Hunting for a particular band gap among crystals of space group P3m1 that contain phosphorus

Calculations with PW91 in GPAW, made one candidate at a time, are used to find which of 11 crystals of space group P3m1 that contain phosphorus reaches a band gap of 0.98 eV, within 0.06 eV. The mean nearest-neighbour distance of every candidate is known from earlier calculations and is listed here.

<table>
<tr><th>candidate</th><th>mean nearest-neighbour distance (Å)</th></tr>
<tr><td>Ga4As3P</td><td>2.4558</td></tr>
<tr><td>In2AsP</td><td>2.6043</td></tr>
<tr><td>GaInAsP</td><td>2.5111</td></tr>
<tr><td>GaBP2</td><td>2.0961</td></tr>
<tr><td>Al2GaInP4</td><td>2.4104</td></tr>
<tr><td>AlBPN</td><td>1.7767</td></tr>
<tr><td>GaAlP2</td><td>2.3877</td></tr>
<tr><td>Ga2InP3</td><td>2.4211</td></tr>
<tr><td>ScGaAsP</td><td>2.4724</td></tr>
<tr><td>GaAuAsP</td><td>2.4321</td></tr>
<tr><td>AlGa2P3</td><td>2.3896</td></tr>
</table>

For crystals of space group P3m1 that contain phosphorus, past results indicate that the mean nearest-neighbour distance and the band gap tend to move in opposite directions. A larger mean nearest-neighbour distance therefore points to a smaller band gap, which informs the next choice.

We start with Al2GaInP4, which gives 1.06 eV. That is too high, so the next candidate should have a larger mean nearest-neighbour distance: Ga4As3P, with 2.4558 Å. It gives 0.37 eV. The result falls short, pointing to a crystal with a smaller mean nearest-neighbour distance. We take Ga2InP3, at 2.4211 Å, and obtain 0.73 eV. Here the search runs out of candidates. The guiding rule and the figures gathered over three runs suggest that the crystal in question ought to have a mean nearest-neighbour distance between 2.4104 Å and 2.4211 Å. None of the untried crystals falls within those bounds, however. The best result remains that of Al2GaInP4, at 1.06 eV.